## Search over the strain along [100] under uniaxial stress for a target transverse strain of La3NbO7 (Cmcm)

For La3NbO7 (Cmcm), the strain along [100] under uniaxial stress was varied to bring the transverse strain to 1.1 %, within 0.1 %. Each run was an LDA calculation in VASP. For this question, the available settings were -2.4, -1.2, +1.2 and +2.4 %, and each run used one of these values.

The first setting tried was -1.2 %, and the result was 0.5 %.
At this point the value was too low. From physics, a crystal that is stretched in one direction usually shrinks across it. Following this, -2.4 % was run next and gave 1.1 %.
This was close enough to 1.1 %: -2.4 % gave 1.1 %, and the search was finished after two runs.